**On the pressure at which Al3As2P (P3m1) attains a set density**

For Al3As2P (P3m1), the pressure is varied until the density equals 3.38 g/cm³ within 0.01 g/cm³. All runs use SevenNet-l3i5 in SevenNet 0.13.0. Only the settings 0, 1, 2, 3 and 4 GPa can be used for runs.

The search begins at 0 GPa, which gives 3.22 g/cm³. The value so far is too low. Since pressure raises the density, 2 GPa was run next. It gave 3.31 g/cm³. The last two runs, joined by a straight line, point to about 3.6 GPa. At 4 GPa, the nearest available, 3.38 g/cm³ is obtained. This is within the tolerance of the target, and the search ends.